Among 11 crystals of three elements, one with a maximum atomic spin moment of 1.947 μB, within 0.080 μB, is sought. The maximum atomic spin moment is obtained with r2SCAN+D3(BJ) in VASP, one candidate per run.

The table lists the volume per atom of each candidate, taken from earlier calculations.

```
candidate	structure	volume per atom (Å³)
V3SnSe8	P-3m1	21.87
VP2S6	R3	20.85
Nd2SeO2	P-3m1	19.03
CuSe2O5	C2/c	13.54
Nd2TeO2	P-3m1	20.74
Ga2NiS4	P-3m1	19.31
VSnSe4	P2/m	23.30
VPtTe4	P2/m	25.79
CuSnO3	Pmma	11.55
TiReS4	P-3m1	18.52
Al2CuO4	spinel	9.30
```

For crystals of three elements, earlier results link a larger volume per atom with a larger maximum atomic spin moment in most cases. Candidates are picked on that basis.

The first calculation, for TiReS4, yields a maximum atomic spin moment of 0.501 μB. The value falls short of the target, so the search moves to a larger volume per atom. VPtTe4, at 25.79 Å³, gives 1.900 μB. At 1.900 μB, VPtTe4 reaches the target. In total, two runs were needed.